Using PBEsol in VASP, the formation energy is calculated for one candidate after another, in order to find which of 10 crystals of 5 elements reaches -3.12 eV/atom within 0.10 eV/atom. Earlier calculations provide the mean nearest-neighbour distance for every candidate, as shown below.

```
candidate      structure  mean nearest-neighbour distance (Å)
YNbSiGeO8          I-4m2                               1.7675
HfTiZn2Cd2Pd2       Pmm2                               2.7314
SrZrTiPbO6          Pmm2                               2.0551
BaMgZrHfO6          Pmmm                               2.2193
CaMgInAgSe4          I-4                               2.6088
Sr4Al3GaSi4H4       P3m1                               2.1088
Cr3Ag2TeSe5S        P31m                               2.4219
SrCaScVO6            I-4                               2.0165
Li2TaNbP2Cl2       P-6m2                               2.4656
Hf2TiNb2C2N3        Imm2                               2.1911
```

Earlier results for crystals of 5 elements show that those with a larger mean nearest-neighbour distance mostly have a higher formation energy. This guides the choice of candidates.

For HfTiZn2Cd2Pd2, the first candidate, the calculation gives -0.24 eV/atom.

As the value exceeds the target, the next candidate should have a smaller mean nearest-neighbour distance. This is SrCaScVO6, at 2.0165 Å, which gives -3.07 eV/atom.

This crystal is therefore the one sought, and the search ends.